# Data on crystals that contain hafnium: selection by band gap

Sought: a crystal among 13 crystals that contain hafnium whose band gap is 2.41 eV, within 0.10 eV. The band gap is obtained with PBE in Quantum ESPRESSO, for one candidate at a time. All calculations were performed on structures previously relaxed with PBEsol.

The following table gives the known mean atomic mass of each candidate.

\begin{tabular}{lr}
\hline
candidate & mean atomic mass (u) \\
\hline
ZrHfS4 (P2\_1/c) & 66.3 \\
HfPt (CsCl type) & 186.8 \\
ZrHfTi2Ge4 (P2/m) & 82.0 \\
ZrHfIn2 (P2\_1/m) & 124.8 \\
Hf2TiNbO8 (P2) & 52.1 \\
ZrHfN2O (Cm) & 62.7 \\
HfZnCd (Imma) & 118.8 \\
Ba2HfTiO6 (Amm2) & 59.7 \\
ZrHf2Si3N8 (P1) & 46.0 \\
Hf3Mo2N5 (R-3m) & 79.7 \\
Zr3HfO8 (I-42m) & 48.3 \\
HfSnO4 (Pmn2\_1) & 60.2 \\
HfSiGe2N4O2 (P1) & 44.0 \\
\hline
\end{tabular}

For crystals that contain hafnium, earlier results indicate that the band gap mostly falls as the mean atomic mass rises. Candidates were therefore chosen on this basis. The calculation for the first candidate, ZrHfS4, yields 0.39 eV. A crystal with a lower mean atomic mass is required, as the last value is too low. HfSiGe2N4O2, whose mean atomic mass is 44.0 u, yields 3.13 eV. A straight line through the last two results puts the target at a mean atomic mass of about 49.9 u. Of the remaining candidates, Zr3HfO8 comes closest (48.3 u), and it gives 4.19 eV. Against expectation, Zr3HfO8 gives a value further from the target. The mean atomic mass thus does not account for everything, and further candidates are calculated. Since the value is too high, a candidate with a higher mean atomic mass is chosen. ZrHfN2O (62.7 u) gives 1.87 eV. A straight line through the last two results puts the target at a mean atomic mass of about 59.3 u. Of the remaining candidates, Ba2HfTiO6 comes closest with 59.7 u, and it gives 2.81 eV. With the result too high, HfSnO4 is taken next, as its mean atomic mass of 60.2 u is higher. It gives 2.37 eV. The target 2.41 eV is thereby met, so this crystal was taken as the one looked for.